The question considered here is the pressure at which CsLiZnF4 (P4/mmm) attains a minimum direct gap of 7.886 eV, with a tolerance of 0.020 eV. Calculations with HSE06@PBE, carried out in GPAW 26.7.0, are used to answer it. The underlying structures are those obtained from an earlier relaxation with r2SCAN. Calculations are available only at 0, 2, 4, 6 and 8 GPa.

At 8 GPa, the starting point, the calculation gives 7.937 eV.

A value that is too high at the very edge of the range leaves only one direction open. Accordingly, 4 GPa is tried next, with a result of 7.762 eV.

A straight line through the last two runs reaches the target at about 6.8 GPa. The nearest available setting lies at 6 GPa, where the result is 7.873 eV.

The value is thus close enough to the target of 7.886 eV, and the search concludes.